The aim is to find, among 9 films that contain tin, one with an ionisation energy of 6.246 eV, within 0.080 eV. Candidates are calculated one after the other with WC in GPAW. The structures used here come from a prior relaxation with r2SCAN.

The table lists the band gap of every candidate, taken from earlier calculations.

| candidate | crystal structure | film | band gap (eV) |
|---|---|---|---|
| Sn3Te2Se(11-20) | P-3m1 | 8.7 Å | 0.684 |
| Rb2SnBr6(111) | Fm-3m | 12.3 Å | 1.432 |
| SnSiO4(010) | P2_12_12 | 7.4 Å | 1.551 |
| Si4GeSn(010) | Imm2 | 18.0 Å, H-capped | 0.317 |
| ZnSnAs2(110) | I-42d | 10.3 Å | 0.299 |
| Sr2TiSnO6(100) | I4/m | 11.2 Å | 2.666 |
| Si3GeSn2(11-20) | P3m1 | 8.2 Å, H-capped | 1.005 |
| TiSnS4(110) | Imma | 10.0 Å | 0.849 |
| GeSnTeSe(11-20) | R3m | 6.3 Å | 0.603 |

For films that contain tin, earlier results link a larger band gap to a higher ionisation energy in most cases. Candidates are chosen with this in mind.

1. The search starts with SnSiO4(010), which gives 6.845 eV.
2. Above target, so the next candidate is Si3GeSn2(11-20), with a smaller band gap of 1.005 eV. It gives 4.391 eV.
3. A straight line through the two latest results gives a band gap of about 1.418 eV. Rb2SnBr6(111) comes nearest with 1.432 eV, and its result is 6.237 eV.

This matches 6.246 eV within the tolerance. The search ends here.